### Which of the crystals of space group P-6m2 that contain molybdenum has the wanted density of states near the Fermi level

The task is to pick from 10 crystals of space group P-6m2 that contain molybdenum the one whose density of states near the Fermi level is 0.99 states/eV per atom, to within 0.03 states/eV per atom. Each candidate in turn is calculated with PBEsol, using SIESTA. The table below shows the mean nearest-neighbour distance of each candidate, as found in earlier calculations.

| candidate | mean nearest-neighbour distance (Å) |
|---|---|
| Mg2MoN2F | 2.0171 |
| Ru6WMo | 2.6733 |
| Mo2SiC | 2.2824 |
| Co6WMo | 2.4674 |
| HfMo3N4 | 2.1501 |
| Mg2MoAs2F | 2.2338 |
| Zr3MoN4 | 2.2234 |
| Mg2MoP2F | 2.1814 |
| Rh6WMo | 2.6742 |
| Co3Mo | 2.4695 |

A guide for crystals of space group P-6m2 that contain molybdenum: when the mean nearest-neighbour distance is larger, the density of states near the Fermi level is mostly higher. Earlier results show this.

Mg2MoAs2F is tried first. Its density of states near the Fermi level is 0.30 states/eV per atom. The value is too low. Next comes Ru6WMo, whose mean nearest-neighbour distance is larger, at 2.6733 Å. It gives 1.00 states/eV per atom. That matches the target of 0.99 states/eV per atom. The search ends here.